This section asks what strain along [11-20] under uniaxial stress brings the minimum direct gap of GaSe (R3m) to 0.65 eV. A tolerance of 0.01 eV applies, and the calculations use LDA in GPAW 26.7.0. Before these calculations, all structures had been relaxed with HSE06+D3. No settings other than 0, +0.5, +1 and +1.5 % can be run.

The initial run is made at 0 % and gives 0.78 eV. The opening run, at an outermost setting, returned a value above the target. All remaining candidates lie on one side of it. The search continues with +0.5 %, which gives 0.75 eV. The value moved toward the target but did not reach it. A run further along, at +1 %, gives 0.70 eV. The last two runs define a straight line that meets the target at roughly +1.50 %. The setting +1.5 % lies closest to this. It gives 0.65 eV. This result is within the tolerance. No further run is needed.